Among 13 crystals of space group P3m1, one is sought whose maximum zone-centre phonon frequency without LO shift equals 132.87 cm⁻¹ within 20.00 cm⁻¹. The candidates are calculated one after the other with PBE in GPAW. The table below lists the mean nearest-neighbour distance of each candidate, as obtained in earlier calculations.

| candidate | mean nearest-neighbour distance (Å) |
|---|---|
| LiGaS2 | 2.3154 |
| AgSbTeSe | 2.9510 |
| Zn2HgTeSe2 | 2.5367 |
| MgZnBeTe3 | 2.5862 |
| ZnBeS2 | 2.1788 |
| GaCuSeS | 2.3548 |
| CdHg2Te2S | 2.7333 |
| MgZnO2 | 1.9963 |
| ZnCd3Se4 | 2.6028 |
| AlInBiAs | 2.6774 |
| InAuSb2 | 2.7422 |
| Ga2SbAs | 2.5526 |
| CaGaSnH | 2.1869 |

The choice is guided by earlier results for crystals of space group P3m1: where the mean nearest-neighbour distance is larger, the maximum zone-centre phonon frequency without LO shift mostly takes a smaller value.

1. The first candidate is MgZnO2, whose maximum zone-centre phonon frequency without LO shift comes out as 515.04 cm⁻¹.
2. As the value exceeds the target, the next candidate should have a larger mean nearest-neighbour distance. This is LiGaS2, at 2.3154 Å, which gives 452.36 cm⁻¹.
3. The result lies above the target. The next choice is therefore MgZnBeTe3, whose mean nearest-neighbour distance of 2.5862 Å is larger. Its result is 458.17 cm⁻¹.
4. For MgZnBeTe3, the result moved in the wrong direction, which shows that the mean nearest-neighbour distance is not the sole guide. The search is continued. To lower the result, the search moves to a larger mean nearest-neighbour distance: AgSbTeSe, with 2.9510 Å, gives 145.95 cm⁻¹.

This crystal is therefore the one sought, and the search ends.